### Adjusting pressure to reach a chosen density in Si3GeSnC3 (P3m1)

This search looks for the pressure at which Si3GeSnC3 (P3m1) reaches a density of 4.653 g/cm³, within 0.020 g/cm³. I ran the calculations with GFN1-xTB in tblite. I can only run calculations at the following settings: 0, 1.5, 3, 4.5 and 6 GPa.

I began with a run at 0 GPa, which gave 4.532 g/cm³. At this point the result is too low. I know that pressure raises the density, so the next setting to try is 3 GPa. It gave 4.666 g/cm³. The result lies within the tolerance of the target, so no further runs are needed.